The task is to find the thickness of a film with (11-20) faces at which NbN (NiAs type) has a density of states near the Fermi level of 0.753 states/eV per atom, to within 0.020 states/eV per atom. Each run uses PBEsol in Quantum ESPRESSO. Runs can only be done at 4.4, 5.9, 7.4 and 8.9 Å. Nothing in between is available.

The first run, at 8.9 Å, gives 0.406 states/eV per atom.

Run 1 was at an end of the available range. The value was too low. The search continues on the one remaining side. Setting 7.4 Å gives 0.520 states/eV per atom.

Right direction, but too short a step. The run at 5.9 Å, further on, yields 0.697 states/eV per atom.

Not far enough yet, so the search moves on to 4.4 Å, which gives 0.757 states/eV per atom.

This meets the tolerance, which ends the search after four runs.